## Screening crystals of three elements by their maximum zone-centre phonon frequency without LO shift

Here is our question. Which of 15 crystals of three elements has a maximum zone-centre phonon frequency without LO shift of 518.59 cm⁻¹, within 20.00 cm⁻¹? We calculate the maximum zone-centre phonon frequency without LO shift for one candidate at a time, using PBEsol in the unnamed code. Here is a table of the bulk modulus for all candidates. The values come from earlier calculations.

\begin{tabular}{lrr}
\hline
candidate & structure & bulk modulus (GPa) \\
\hline
ZrTaB2 & P4/mmm & 215.46 \\
In5As4P & I-4 & 57.77 \\
TiSiC & Cmmm & 180.18 \\
CsSrI3 & cubic perovskite & 14.80 \\
W2Mo3N5 & P-6m2 & 384.64 \\
ZnIn2Ni & P-3m1 & 77.19 \\
Ta8Nb2C5 & C2/m & 264.95 \\
WPbS4 & I4\_1/a & 41.00 \\
TiTaCu2 & P4/mmm & 175.46 \\
Ta5V3N8 & Amm2 & 353.84 \\
LaTaO4 & P2/c & 147.29 \\
Zr2GaSb3 & P-4m2 & 101.55 \\
KTaO3 & cubic perovskite & 203.16 \\
Hf2Ta3C5 & R-3m & 305.97 \\
TaWN & P3m1 & 315.84 \\
\hline
\end{tabular}

For crystals of three elements, a higher bulk modulus mostly goes with a higher maximum zone-centre phonon frequency without LO shift. Earlier results show this. It helps us pick the next candidate.

First we calculate CsSrI3. The result is 146.03 cm⁻¹.

The result is below what we want. We turn to ZrTaB2, which has a higher bulk modulus of 215.46 GPa. Its calculation gives 638.66 cm⁻¹.

By a straight line through the last two points, the target lies near 166.55 GPa in bulk modulus. TiTaCu2 (175.46 GPa) is nearest and gives 222.44 cm⁻¹.

A straight line through the last two results puts the target at a bulk modulus of about 203.92 GPa. Of the remaining candidates, KTaO3 comes nearest (203.16 GPa), and it gives 527.71 cm⁻¹.

Here we have found the crystal we were looking for. No more candidates need checking.